## Selecting one of the crystals of space group P-6m2 by its volume per atom

One at a time, candidates from 10 crystals of space group P-6m2 are calculated with PBE in the unnamed code, until one shows a volume per atom of 38.095 Å³ within 0.800 Å³. The candidates and their known mean atomic mass are as follows:

\begin{tabular}{lr}
\hline
candidate & mean atomic mass (u) \\
\hline
Ag3Os & 128.5 \\
SnPb2O3 & 96.9 \\
B2SbI3 & 87.3 \\
LiSi3N2 & 19.9 \\
Be8H & 8.1 \\
FeCo2 & 57.9 \\
GaRe2Sb3 & 134.6 \\
Li3H8 & 2.6 \\
TiSi2 & 34.7 \\
Si3C & 24.1 \\
\hline
\end{tabular}

For crystals of space group P-6m2, earlier results suggest that the volume per atom is mostly larger where the mean atomic mass is higher. The choice of candidates follows this trend.

1. The search starts with Be8H, whose volume per atom comes out as 7.559 Å³.
2. That is too low, so a crystal with a higher mean atomic mass comes next: GaRe2Sb3, whose mean atomic mass is 134.6 u. It gives 37.775 Å³.

GaRe2Sb3 meets the target with 37.775 Å³. The search took two runs.